We determine the strain along [11-20] under uniaxial stress at which the minimum direct gap of Li3Bi (P6_3/mmc) reaches 1.009 eV to within 0.005 eV, using LDA calculations in GPAW. The settings considered here are limited to 0, +0.8, +1.6 and +2.4 %.

At 0 %, the first run returns 1.108 eV.

The starting setting lay at the end of the available range and produced a value that was too high. Only settings on one side are thus admissible, and +1.6 %, tested next, gives 1.040 eV.

A straight line through the last two runs reaches the target at approximately +2.33 %. The nearest available setting, +2.4 %, gives 1.006 eV.

The target of 1.009 eV is reached at +2.4 %, where the value is 1.006 eV. In total, three runs were needed.

The runs are tabulated below in the order in which they were made.

| strain (%) | minimum direct gap (eV) |
|---|---|
| 0 | 1.108 |
| 1.6 | 1.040 |
| 2.4 | 1.006 |